### Finding the biaxial strain in the (001) plane at which BaSrZr2O6 (Cmcm) reaches a set in-plane stress

For BaSrZr2O6 (Cmcm), the in-plane stress depends on the biaxial strain in the (001) plane. Runs with rigid-ion Morse in LAMMPS find the biaxial strain in the (001) plane that gives -2.59 GPa, within 0.60 GPa. Runs are possible only at -1.6, -0.8, +0.8 and +1.6 %.

Start at -1.6 %. The run gives -5.76 GPa. The value so far is too low. Since more stretching needs more tensile stress, the next setting is +0.8 %. It gives 2.94 GPa. The last two runs define a straight line. It meets the target near -0.73 %. The closest setting is -0.8 %, which gives -2.88 GPa. This is within the tolerance. The search ends.